### Finding a target band gap among crystals that contain molybdenum

This section records a search among 12 crystals that contain molybdenum for one with a band gap of 3.6 eV, within 0.2 eV. Each candidate was calculated in turn with HSE06 in VASP 6.6.1. The following table shows, for every candidate, the formation energy known from earlier calculations.

```json
[
  {"candidate": "Ta3MoC4", "structure": "Pm-3m", "formation energy (eV/atom)": -0.49},
  {"candidate": "Li2MoO4", "structure": "spinel", "formation energy (eV/atom)": -2.19},
  {"candidate": "Au2MoO4", "structure": "spinel", "formation energy (eV/atom)": -0.72},
  {"candidate": "W3MoO12", "structure": "I4mm", "formation energy (eV/atom)": -2.06},
  {"candidate": "NiMoO4", "structure": "Cmcm", "formation energy (eV/atom)": -1.86},
  {"candidate": "Nb2MoO8", "structure": "Cmm2", "formation energy (eV/atom)": -2.48},
  {"candidate": "BaMoO4", "structure": "I4_1/a", "formation energy (eV/atom)": -2.62},
  {"candidate": "ZnMoO4", "structure": "P2/c", "formation energy (eV/atom)": -1.83},
  {"candidate": "Ga6Mo", "structure": "Fm-3m", "formation energy (eV/atom)": 0.10},
  {"candidate": "Ag2MoO4", "structure": "spinel", "formation energy (eV/atom)": -1.22},
  {"candidate": "Co2RuMo", "structure": "P4/mmm", "formation energy (eV/atom)": 0.38},
  {"candidate": "K2MoO4", "structure": "spinel", "formation energy (eV/atom)": -2.11}
]
```

I relied on a trend seen in earlier results for crystals that contain molybdenum: where the formation energy is higher, the band gap mostly falls.

For the first candidate, K2MoO4, the band gap is 6.3 eV.

Too high, so I looked for a higher formation energy and took Ag2MoO4 (-1.22 eV/atom). The result is 3.7 eV.

I therefore take this crystal as the answer to the search, after two runs in total.